Identifying a crystal with the required density from among crystals that contain oxygen

We require a crystal, from 11 crystals that contain oxygen, whose density is 7.7 g/cm³ (tolerance 0.2 g/cm³). Each candidate is calculated in turn with the unnamed plane-wave code at the PBEsol level.

For guidance, the mean atomic mass of each candidate, already known, is tabulated below.

\begin{tabular}{lrr}
\hline
candidate & structure & mean atomic mass (u) \\
\hline
PbO2 & Pnma & 79.7 \\
PbO & Pbcm & 111.6 \\
ZrO2 & anatase & 41.1 \\
SnO & rock salt & 67.4 \\
ZnGeO3 & R-3 & 37.2 \\
RbBiO3 & cubic perovskite & 68.5 \\
Sn3O4 & P2\_1/m & 60.0 \\
Ta2O5 & Pmmn & 63.1 \\
LiNbO3 & R3c & 29.6 \\
CeO2 & CdI2 type & 57.4 \\
Sr2CrOsO6 & R-3 & 51.3 \\
\hline
\end{tabular}

Past results for crystals that contain oxygen suggest that a higher mean atomic mass mostly means a higher density, and this is used to guide the search.

Starting with ZrO2, the density comes out at 4.8 g/cm³. Next comes PbO2, chosen for its higher mean atomic mass of 79.7 u because the last result was too low, and it yields 9.9 g/cm³. The last two results, joined by a straight line, point to a mean atomic mass of about 63.0 u. Ta2O5, with 63.1 u, is the closest remaining candidate and gives 7.6 g/cm³. That identifies the crystal sought. The search is complete after three runs.